We want to know at which pressure the lattice parameter a of Al2GaB3N6 (Amm2) reaches 5.9772 Å, within 0.0300 Å. We answer this with PBE+D3(BJ) calculations in VASP. Runs are available at 0, 1, 2, 3 and 4 GPa and at no other settings.

Starting at 0 GPa, we get a result of 6.2760 Å.

The value obtained so far is too high. Since pressure usually shortens the lattice parameters, the next run uses 2 GPa, which gives 5.9631 Å.

This is within the tolerance, so the search is complete.